The question: which of 14 crystals of three elements has a band gap of 9.98 eV, within 0.30 eV? The band gap is calculated with mBJ in VASP 6.6.1, one candidate at a time. The crystal structures were relaxed beforehand with PBEsol. Each candidate's mean atomic mass is known in advance, as follows:

| candidate | structure | mean atomic mass (u) |
|---|---|---|
| Li2HfO3 | C2/m | 40.06 |
| BaMg2P2 | P-3m1 | 49.58 |
| HfTiO4 | P2/c | 48.39 |
| Sn3SeS2 | Immm | 83.20 |
| AlPO4 | I-4 | 20.33 |
| AgAsS2 | R-3 | 61.73 |
| ScInN2 | P-4m2 | 46.95 |
| OsSnTe | Pmn2_1 | 145.51 |
| CaMg3F8 | Pm-3m | 22.08 |
| ScAlO3 | R3c | 23.99 |
| GaAlP2 | Cm | 39.66 |
| TiNiO3 | R-3 | 30.91 |
| MgCdS2 | Cm | 50.21 |
| LaLuO3 | R-3c | 72.38 |

Among crystals of three elements, a higher mean atomic mass mostly goes with a smaller band gap. Earlier results show this. It guides which candidate to try next. The search begins with AgAsS2, which gives 1.46 eV. Too low. The next choice is CaMg3F8, whose mean atomic mass is lower, at 22.08 u. Its result is 10.13 eV. That crystal meets the target of 9.98 eV. The search ends after two runs.